### On the dependence of the band gap of Si2N2O (Cmc2_1) on strain along [100] under uniaxial stress

The question taken up next concerns Si2N2O (Cmc2_1): which strain along [100] under uniaxial stress gives it a band gap of 5.05 eV, to within 0.02 eV? It is settled by calculations with PBE in GPAW. The structures used here are those obtained from a preceding relaxation with LDA. Calculations are available at -2.4, -1.2, 0, +1.2 and +2.4 % and at no other settings.

At 0 %, the starting point, the result is 5.17 eV. Too high as it stands, the result leaves open which direction to take, so a second calculation follows at +2.4 %. It yields 4.93 eV. Fitting a straight line to the last two runs gives an estimate of about +1.2 % for the target. With +1.2 % as the nearest available setting, the result is 5.06 eV. Since this falls within the tolerance, the search is complete.